At which strain along [0001] under uniaxial stress does the volume per atom of Ti2AlC (P6_3/mmc) come to 14.06 Å³, within 0.02 Å³? The search answers this with r2SCAN calculations in VASP. Calculations are available only at -2, -1, 0, +1 and +2 %.

The starting point is 0 %. There the value is 13.88 Å³. A result that is too low calls for a change of setting. The change is chosen because stretching a crystal usually gives it more volume. +1 % is taken next. It yields 13.97 Å³. The straight line through the last two points gives +2.0 %. The nearest possible setting is +2 %. There the value is 14.07 Å³. The tolerance is met. The search took three runs in total.